Selecting from crystals that contain aluminium by band gap

Using PBEsol0 in VASP 6.6.1, we calculate the band gap of one candidate after another from 12 crystals that contain aluminium until one comes within 0.07 eV of 2.28 eV. The geometries were not relaxed with the method used here but beforehand with r2SCAN.

The table below gives the mean atomic mass of each candidate, which is known in advance.

| candidate | structure | mean atomic mass (u) |
|---|---|---|
| Sc3Al3Ga2P8 | Cmm2 | 38 |
| AlIn3N4 | P-43m | 53 |
| La2AlBiO6 | C2/m | 61 |
| Al3Ga3Sb2As3P | P31m | 66 |
| BaTiAl2O6 | P4/mmm | 34 |
| AlGa2In3Sb6 | P31m | 103 |
| ScAlIn2N4 | Cm | 45 |
| AlIn4N5 | R3m | 56 |
| AlGa2In2Sb5 | C222 | 100 |
| AlGaIn2As4 | Cm | 78 |
| AlGa2In2Sb5 | I-4m2 | 100 |
| AlIn2SbAs2 | Cm | 88 |

The choice is guided by earlier results for crystals that contain aluminium, in which those with a higher mean atomic mass mostly have a smaller band gap.

Starting with ScAlIn2N4, we obtain a band gap of 3.02 eV. Since the value exceeds the target, the next candidate should have a higher mean atomic mass. This is Al3Ga3Sb2As3P, at 66 u, which yields 2.28 eV. This crystal is therefore the one we were looking for, and no further candidates need checking.